This search looks for the share of Sr replaced by Ca that gives SrO (rock salt) a volume per atom of 14.5 Å³, within 0.2 Å³. All runs use rigid-ion Morse in LAMMPS 22 Jul 2025. Runs can only be done at the following settings: 0, 25, 50, 75 and 100 %.

Starting at 25 %, we get 16.2 Å³.

That is too high, and from one run we cannot tell which way to go, so the second run is at 50 %. It gives 15.3 Å³.

A linear estimate from the last two runs gives about 72 %. The nearest setting we can use is 75 %, and it gives 14.5 Å³.

The target of 14.5 Å³ is met within the tolerance, and the search ends here.

Below is the complete run log for this search, in the order the runs were made.

| share replaced (%) | volume per atom (Å³) |
|---|---|
| 25 | 16.2 |
| 50 | 15.3 |
| 75 | 14.5 |